The density of TlPF6 (R-3m) as a function of biaxial strain in the (0001) plane

For TlPF6 (R-3m), the task is to locate the biaxial strain in the (0001) plane that gives a density of 4.84 g/cm³, with a tolerance of 0.01 g/cm³. The runs are done with PBEsol in VASP. Runs exist for -1, 0, +1 and +2 % and for no other settings, so the question has to be answered on this grid.

The first run, at +2 %, gives 4.71 g/cm³. As stretching a crystal usually lowers its density, and the present value is too low, the search moves towards 0 %. With this setting we obtain 4.84 g/cm³. This is within the tolerance of the target, so the search ends here.